Task: find the biaxial strain in the (001) plane at which the strain normal to the plane of ZrTiPb2O6 (I4mm) reaches -1.1 %, within 0.3 %. Each trial is a PBEsol calculation in GPAW 26.7.0. For this exercise, the available settings are limited to -2, -1, +1 and +2 %.

A first calculation at +2 % yields -2.2 %.

So far the result is too low, and it is known that a crystal that is stretched in a plane usually gets thinner across it. The search therefore continues with -1 % and obtains 1.7 %.

From a linear estimate based on the last two runs, the target lies near +1.2 %. The closest setting we can use is +1 %, giving -1.2 %.

The target of -1.1 % is now met within the tolerance, and the search is complete.